Task for ReMoO6 (P4mm): tune the strain along [100] under uniaxial stress until the volume per atom hits 13.58 Å³, within 0.01 Å³. All runs use PBEsol in VASP. We can run the calculations only at 0, +1, +2 and +3 %.

We start at 0 % and get 13.50 Å³. The current value is too low. Because stretching a crystal usually gives it more volume, the search continues with +2 % and gets 13.58 Å³. That is within the tolerance. The search takes two runs in total.